W (bcc), strain normal to the plane. Want -1.678 %, within 0.200 %. Will scan biaxial strain in the (111) plane. r2SCAN calculations in the unnamed code. We can compute at -2, -1, +1 and +2 % and at no other settings.

First run at -1 %: 0.943 %. Value too high at this point. A crystal that is stretched in a plane usually gets thinner across it, so we try +1 % next. The run gives -0.836 %.

From a straight line through the last two results: about +1.9 %. Nearest setting, +2 %, gives -1.554 %. That is within the tolerance. We stop here.